This search seeks the biaxial strain in the (001) plane at which the density of states near the Fermi level of ZnNi (P4/mmm) equals 0.426 states/eV per atom within 0.009 states/eV per atom, computed with WC in SIESTA. The accessible settings are restricted to 0, +1, +2 and +3 %.

At 0 %, the result is 0.350 states/eV per atom. An end setting was tried first, and its result fell below the target. Settings on one side are left, so +1 % is run next, yielding 0.423 states/eV per atom. With this result within tolerance, the search for 0.426 states/eV per atom ends.